A mean nearest-neighbour distance of 2.8061 Å, within 0.0010 Å, was sought for HgCdTe2 (P-4m2) by varying the biaxial strain in the (100) plane. All runs were performed with Stillinger-Weber in LAMMPS 22 Jul 2025. Results can be obtained at -1, 0, +1 and +2 %, and at no other settings.

A first run was made at +2 % and gave 2.8122 Å. Because stretching a crystal usually moves its atoms apart, a value that is too high indicates on which side the next setting should lie. Accordingly, 0 % was tried, with a result of 2.7997 Å. By a linear estimate, the target is reached at about +1.0 %. The run at the nearest setting, +1 %, yielded 2.8062 Å. As this falls within the tolerance, no further settings were examined.